Problem: which of the 10 crystals that contain calcium has a band gap of 7.50 eV, to within 0.10 eV? The band gap is calculated with PBE in ABINIT, one candidate at a time. Before these calculations, the structures were relaxed with PBEsol. Known values of mean atomic mass for the candidates:

| candidate | structure | mean atomic mass (u) |
|---|---|---|
| CaTiO3 | I4/mcm | 27 |
| CaHfAu2Sn4 | P4/mmm | 136 |
| Ca2ScTaO6 | P4/mmm | 40 |
| CaRuPbBiO6 | F-43m | 65 |
| CaCuO2 | P4/mmm | 34 |
| Ba3CaRu2O9 | P-3m1 | 53 |
| CaGeN2 | R-3m | 35 |
| CaTi2SnO6 | Fm-3m | 35 |
| CaSnN2 | R-3m | 47 |
| CaF2 | fluorite | 26 |

In earlier results for crystals that contain calcium, the mean atomic mass and band gap mostly move in opposite directions, a higher mean atomic mass going with a smaller band gap. This shapes the choice. The first candidate is CaSnN2. Its band gap comes out at 0.24 eV. Too low. We therefore take CaF2, whose mean atomic mass is lower (26 u), and obtain 7.46 eV. We have found the crystal matching 7.50 eV, after two runs.